The goal is a crystal with a band gap of 1.23 eV, within 0.20 eV. The candidates are 10 crystals that contain zinc. We compute them one after another with LDA in CP2K 2026.2. Structural relaxation preceded these calculations and used PBEsol.

The following table gives the known mean atomic mass for all candidates.

| candidate | structure | mean atomic mass (u) |
|---|---|---|
| Mg7ZnCd2Te10 | Pm | 87 |
| ZnS | R3m | 49 |
| Zn6CdO7 | Imm2 | 44 |
| ZnCr2O4 | I4_1/amd | 33 |
| Zn2HgTe3 | P3m1 | 119 |
| ZnPb6S7 | R-3m | 109 |
| Na2CaZnF6 | P4/mmm | 27 |
| Zn3SeS2 | P31m | 57 |
| ZnCr3N | Pm-3m | 47 |
| ZnAl2O4 | spinel | 26 |

Earlier results for crystals that contain zinc show that a higher mean atomic mass mostly goes with a smaller band gap. This trend guides the choice of candidates.

Our first candidate, Zn6CdO7, yields 0.33 eV. The value lies below the target, so we move to a lower mean atomic mass. ZnAl2O4 has 26 u and gives 3.97 eV. Since the value is above the target, we try ZnCr2O4, with a higher mean atomic mass of 33 u. This gives 1.12 eV. ZnCr2O4 yields 1.12 eV, which meets the target. The search required three runs.